At what biaxial strain in the plane normal to [001] does the pressure of Ir (Pm-3m) reach 5.9 GPa, within 0.1 GPa? Calculations with PBE in the unnamed plane-wave code answer this. Calculations can be run at -2.03, -1.52, -1.45 and +1.08 % and at no other settings.

At −1.45 %, the first result is 5.6 GPa. The last result was too low. The choice of the next setting follows from the fact that stretching a crystal lowers the pressure in it. That setting is −2.03 %. It yields 8.2 GPa. The next setting comes from a straight line through the last two runs, which gives about −1.517 %. The nearest available choice is −1.52 %. The run there gives 5.9 GPa. This lies close enough to the target of 5.9 GPa. The search stops after three runs.

Each run from the text above appears in the following table. Rows follow the order of the runs.

| strain (%) | pressure (GPa) |
|---|---|
| −1.45 | 5.6 |
| −2.03 | 8.2 |
| −1.52 | 5.9 |